The task is to find the strain along [1-100] under uniaxial stress at which Co3NiSi4 (R3) has a mean nearest-neighbour distance of 2.311 Å. A result within 0.001 Å counts. We use SevenNet-0 in SevenNet. The answer must come from the settings we can actually run. Those are -3, -1.5, 0, +1.5 and +3 %, and only those.

First try: +1.5 %. This gives 2.319 Å. We are too high at the moment. Recall that stretching a crystal usually moves its atoms apart. This points us to 0 %, which gives 2.317 Å. From a straight line through the last two results, we expect the target near -4.5 %. The nearest setting on offer is -3 %. There we get 2.307 Å. A linear estimate from the last two runs puts the target near -1.8 %. We take the closest setting we have, -1.5 %. The result is 2.311 Å. That is within the tolerance, so the search ends.